**Screening films that contain arsenic for a particular electron affinity**

One at a time, 11 films that contain arsenic are examined with PBE0@PBE in GPAW to find a crystal whose electron affinity comes to 3.356 eV, within 0.050 eV. All structures entered the calculations already relaxed, the relaxation having been done with r2SCAN.

The table below lists the candidates together with their band gap, as obtained in earlier calculations.

```
candidate	crystal structure	film	band gap (eV)
Al3As2P(010)	Imm2	6.0 Å	1.8
Al3SbAs2(110)	–	12 Å, Sb at the surface	1.7
Al2BAsP2(100)	Imm2	5.5 Å	1.6
Al2GaSb2As(010)	Imm2	19.1 Å	1.8
In2AsP(11-20)	P3m1	6.3 Å	2.4
Al2GaInSbAs3(010)	Cm	10.4 Å	2.0
B3Sb2As(100)	Imm2	7.2 Å	1.7
AlGaInAs3(010)	Imm2	8.2 Å	2.4
Ga3AlAs4(11-20)	P3m1	10.0 Å	2.6
Ga3As2P(100)	I-4m2	4.0 Å	3.1
Al2SbAs(11-20)	R3m	10.5 Å	1.8
```

The choice of candidates is guided by a trend seen in earlier results for films that contain arsenic, in which a larger band gap is mostly accompanied by a smaller electron affinity.

1. The search starts with Al3SbAs2(110), which gives 3.745 eV.
2. The result exceeds the target, and the search turns to a larger band gap. The choice is Al2GaInSbAs3(010), at 2.0 eV, which yields 3.678 eV.
3. Too high, then. Moving to a larger band gap leads to In2AsP(11-20) (2.4 eV), for which the calculation returns 3.648 eV.
4. Since the value is too high, the next candidate should have a larger band gap. Ga3AlAs4(11-20), with 2.6 eV, gives 3.321 eV.

This is the crystal the search was meant to find, and it took four runs to reach it.